## Among crystals that contain gallium, a crystal with the right band gap

This search aims to find which of 14 crystals that contain gallium reaches a band gap of 2.024 eV, to within 0.070 eV. The calculations use G0W0@PBEsol in VASP, one crystal after another. These calculations started from structures already relaxed with PBE+D3(BJ). Each candidate comes with a known mean atomic mass, collected in the table below.

```
candidate	structure	mean atomic mass (u)
GaInS2	R3m	62.17
GaBP2	R3m	35.62
Ga3InSe4	P3m1	79.98
GaCuCl4	P2/m	45.84
Ga2SeS	P-3m1	62.62
GaAuCl4	C2/m	68.08
Ga3InTeSe3	P3m1	86.06
Ga2TeSe	R3m	86.50
Ga2SeS	P6_3mc	62.62
GaSe	R3m	74.35
GaInSe2	P-6m2	85.62
ScGaS3	P3m1	42.17
AlGaO3	R3m	28.94
GaSe	P-6m2	74.35
```

For crystals that contain gallium, previous calculations show that those with a higher mean atomic mass usually have a smaller band gap, and the search makes use of this trend.

The search starts with GaSe (P-6m2), which gives 1.573 eV.

Being too low, the result points towards a lower mean atomic mass, so Ga2SeS (P6_3mc) is tried next. Its mean atomic mass is 62.62 u, and it yields 2.050 eV.

The result sits close enough to the target to settle the matter, and the search ends with this crystal after two runs.